### Maximum gap near the Fermi level among point defects in crystals that contain aluminium

Among 11 point defects in crystals that contain aluminium, the target is a maximum gap near the Fermi level of 1.843 eV to within 0.070 eV. Calculations use r2SCAN in VASP and treat one candidate at a time.

Earlier calculations give the change in volume per atom of each candidate, listed below.

| candidate | crystal structure | defect | change in volume (%) |
|---|---|---|---|
| AlN | zinc blende | Cd-doped, cell of 54 atoms | 1.760 |
| AlInSbP | P3m1 | Zn-doped, cell of 36 atoms | −0.426 |
| AlGa2AsP2 | P3m1 | Ge-doped, cell of 24 atoms | 0.262 |
| Na3AlP2 | Ibam | 25% Te | 10.263 |
| Al3InSb3As | R3m | 8.33% Se | −0.622 |
| AlGaIn3P5 | Imm2 | 10% Se | 2.060 |
| YSc3Al2N6 | Cm | 8.33% C | 1.631 |
| Al5InP6 | C222 | Si-doped, cell of 24 atoms | 0.986 |
| AlGaIn2O6 | P-6m2 | 5.56% F | 2.417 |
| GaAlAs2 | P3m1 | C-doped, cell of 36 atoms | −3.608 |
| AlCuO2 | P6_3/mmc | P-doped, cell of 32 atoms | 5.005 |

The search draws on a trend seen earlier for point defects in crystals that contain aluminium: a larger change in volume per atom mostly comes with a larger maximum gap near the Fermi level.

The search begins with Zn-doped AlInSbP, which gives 0.334 eV. Since the value is below the target, the next candidate has a larger change in volume per atom: P-doped AlCuO2 at 5.005 %, giving 1.424 eV. The result falls short of the target. Moving to a larger change in volume per atom, we take Na3AlP2 with 25% Te (10.263 %), which gives 1.866 eV. This value matches the target of 1.843 eV within the tolerance, so the search ends with this crystal.